Target: density of SnS (GeS type) equal to 4.34 g/cm³ (tolerance 0.10 g/cm³). Varied: pressure. Method: PBE+D3(BJ), the unnamed code. Calculations are available only at -2, -1, 0, 2.1, 4.5, 9, 15, 22.5 and 30 GPa.

At 0 GPa, the first calculation yields 5.27 g/cm³. The current value is too high. Since pressure raises the density, the next setting is −2 GPa, which gives 4.34 g/cm³. This is within the tolerance, and the search ends.